Among 12 crystals of three elements, a crystal with a Young's modulus of 181.87 GPa is sought, within a tolerance of 7.00 GPa. Each candidate is calculated in turn, with r2SCAN+rVV10 in the unnamed plane-wave code.

The candidates and their mean nearest-neighbour distance, as obtained in earlier calculations, are as follows.

\begin{tabular}{lr}
\hline
candidate & mean nearest-neighbour distance (Å) \\
\hline
PbGeO3 (Cmcm) & 2.03 \\
As2Te2Se (R-3m) & 2.80 \\
Al3As2P (Imm2) & 2.40 \\
TaCu3Te4 (P-43m) & 2.60 \\
Al4Se3S (P3m1) & 2.41 \\
PtSeO (P3m1) & 2.27 \\
MgGeO3 (R-3) & 1.89 \\
Be3HgO4 (I-42m) & 1.75 \\
Ca4Sb2O (I4/mmm) & 2.67 \\
Ca3SnO (Pm-3m) & 2.60 \\
Al3NiPt (P3m1) & 2.47 \\
ZnCoS2 (P-4m2) & 2.35 \\
\hline
\end{tabular}

Among crystals of three elements, a larger mean nearest-neighbour distance has in earlier results mostly gone with a lower Young's modulus, and the selection is made accordingly.

First, PtSeO was calculated, giving 127.79 GPa. The result falls short of the target. The next candidate is therefore MgGeO3, whose mean nearest-neighbour distance is smaller at 1.89 Å. Its result was 276.95 GPa. The straight line through the two latest results met the target at a mean nearest-neighbour distance of about 2.13 Å, and PbGeO3, at 2.03 Å, was the nearest candidate left. It gave 179.87 GPa. The result matches the target of 181.87 GPa, so this is the crystal that was looked for. The search took three runs.